The aim of this search is to identify, among 15 crystals of two elements, one whose density equals 7.91 g/cm³ to within 0.20 g/cm³. Each candidate was calculated individually with VASP at the r2SCAN+D4 level. For all candidates, the mean atomic mass is available beforehand, as listed below.

| candidate | structure | mean atomic mass (u) |
|---|---|---|
| NaBr | rock salt | 51.45 |
| Si3N4 | Fd-3m | 20.04 |
| AlSe | C2/m | 52.98 |
| LaBi | rock salt | 173.94 |
| LuN | rock salt | 94.49 |
| CsBi2 | cubic Laves | 183.62 |
| Li3Ag | Cu3Au type | 32.17 |
| Rb2S | antifluorite | 67.67 |
| CdO | P4_2/mnm | 64.20 |
| B6P | R-3m | 13.69 |
| TeI2 | rutile | 127.13 |
| SiO2 | I4_1/amd | 20.03 |
| GaS | rock salt | 50.89 |
| BaSe | rock salt | 108.15 |
| Bi2Te3 | R-3m | 160.15 |

Among crystals of two elements, a higher mean atomic mass has in earlier results mostly gone with a higher density. The selection of candidates was guided accordingly. The first candidate is B6P, for which the density comes out at 2.63 g/cm³. The result is under the target, so we moved to TeI2, a crystal with a higher mean atomic mass (127.13 u). Its value is 4.24 g/cm³. Since the result is too low, a candidate with a higher mean atomic mass was selected, namely CsBi2 (183.62 u), which gives 7.91 g/cm³. Its value matches the target of 7.91 g/cm³ within the tolerance, so this is the crystal being looked for.